Screening crystals that contain antimony for a chosen transverse speed of sound

The search covers 12 crystals that contain antimony, looking for a transverse speed of sound of 2.622 km/s within 0.060 km/s, and each candidate is calculated individually with r2SCAN in the unnamed plane-wave code.

Below are the candidates together with their mean atomic mass, which is known already.

| candidate | structure | mean atomic mass (u) |
|---|---|---|
| LaAuSb2 | P4/nmm | 144.8 |
| AlGaSbP | P222_1 | 62.4 |
| AlIn2Sb3 | Imm2 | 103.7 |
| In3Sb2P | I-4m2 | 103.2 |
| Ir2Sb | antifluorite | 168.7 |
| Al5Ga3Sb4As4 | Cm | 70.7 |
| GaIn2SbAs2 | P3m1 | 95.2 |
| BiSb7 | R3m | 132.7 |
| MnPtSb | half-Heusler | 123.9 |
| MoSb | CsCl type | 108.9 |
| Mg2Sb3AsO12 | Cmm2 | 37.8 |
| Ga2SbAs | Pmc2_1 | 84.0 |

For crystals that contain antimony, earlier results show that the transverse speed of sound is mostly lower where the mean atomic mass is higher, so the search follows that trend.

1. The search begins with AlGaSbP, for which the transverse speed of sound is 3.142 km/s.
2. Being too high, this calls for a candidate with a mean atomic mass that is higher. Ga2SbAs, at 84.0 u, gives 2.703 km/s.
3. A linear estimate from the last two results points to a mean atomic mass of roughly 88.0 u. The nearest remaining crystal is GaIn2SbAs2 (95.2 u), and its result is 2.295 km/s.

Unfortunately this one ends without a hit. Every result so far, read together with the rule that steered the search, points to a mean atomic mass between 84.0 u and 95.2 u, and none of the candidates we haven't tried yet lies in that range. For the record, Ga2SbAs came closest to 2.622 km/s with 2.703 km/s.